### Effect of strain along [110] under uniaxial stress on the uniaxial stress of AlSb (zinc blende)

Calculations with PET-MAD-S 1.6 in UPET locate the strain along [110] under uniaxial stress that brings the uniaxial stress of AlSb (zinc blende) to −0.55 GPa, within 0.10 GPa. The computed data cover only the settings -1.6, -0.8, +0.8 and +1.6 %.

Run one, at +1.6 %, gives 1.15 GPa. It is known that more stretching needs more tensile stress. As the value obtained so far is too high, −0.8 % is chosen next and yields −0.56 GPa. This is within the tolerance of the target, and the search ends. Interpolation between the runs places the exact value of −0.55 GPa at about −0.786 %.